To determine the strain along [111] under uniaxial stress at which SiGe (zinc blende) attains a transverse strain of -0.15 %, within 0.03 %, a series of PBEsol calculations was carried out in VASP. Only the settings -2, -1, +1 and +2 % can be examined, as the runs are restricted to these values.

Starting at -1 %, the calculation gives 0.17 %.
Because a crystal that is stretched in one direction usually shrinks across it, a result that is too high points to the side of the range where +1 % lies, and the run at that setting gave -0.16 %.
This lies within the tolerance, and the search ended there.
By interpolation, the value would equal -0.15 % precisely at approximately +0.94 %.